# Determination of the biaxial strain in the (0001) plane that yields a prescribed Fermi velocity in Co3Ir (P-6m2)

The biaxial strain in the (0001) plane at which the Fermi velocity of Co3Ir (P-6m2) reaches 2.606 ×10⁵ m/s, within 0.008 ×10⁵ m/s, is sought here by calculations with PBEsol in VASP. The settings considered here are restricted to -2, -1, 0, +1 and +2 %.

Starting at 0 %, the calculation gives 2.642 ×10⁵ m/s.
This value is too high, and a single run does not show in which direction to proceed, so a second run is made at +1 %. It gives 2.607 ×10⁵ m/s.
This lies within the tolerance, and the search was concluded after two runs.